For AlBN2 (Pmc2_1) I wanted the share of N replaced by P at which the volume per atom reaches 13.92 Å³, within 0.40 Å³. I searched for it with PBEsol calculations in SIESTA. The available settings are 0, 25, 50, 75 and 100 %. No runs are possible between or beyond these values.

My first run was at 25 %. It gave 9.66 Å³. The result lies below the target, but one run says nothing about the direction, so I added a run at 0 %. That gave 8.09 Å³. The last two runs put the target at about 93 % on a straight line. At 100 %, the nearest available setting, I got 15.89 Å³. A straight line through the last two runs reaches the target at about 75 %. The nearest setting available is 75 %, and it gave 13.65 Å³. Since this lies within the tolerance, no further runs were needed. The search took four runs in total.